# Searching crystals of three elements for a given volume per atom

Task: among 14 crystals of three elements, identify one whose volume per atom is 32.666 Å³ to within 0.800 Å³. The volume per atom is obtained with PET-OMat-S calculations in UPET, one crystal at a time.

For every candidate the mean atomic mass is known in advance:

```
candidate  structure  mean atomic mass (u)
Ho3YN4         Pm-3m                 79.97
MnCoNi2         Pmmm                 57.81
In4SbP3           Cm                 84.25
LaNi2As2      P4/nmm                 81.23
Fe9Co5Ni2     P4/mmm                 57.17
MgAl2O4       spinel                 20.32
Cd2TeSe       P6_3mc                107.85
Al3Ga2P5         R3m                 37.53
Si2GeC3        I-4m2                 27.47
HfTi3S8        I-42m                 48.21
AlFeCo2       P4/mmm                 50.17
GeSn6C5           Cm                 70.41
Ti7C3N4         I4mm                 30.51
VRuO3            R3c                 40.00
```

Earlier results suggest that, for crystals of three elements, a higher mean atomic mass usually comes with a larger volume per atom, so we choose accordingly.

We begin with GeSn6C5, which gives 18.258 Å³. The result is too low, so a crystal with a higher mean atomic mass comes next: Cd2TeSe, with a mean atomic mass of 107.85 u. It gives 33.062 Å³. The result agrees with the target of 32.666 Å³ within the tolerance, so this is the crystal sought.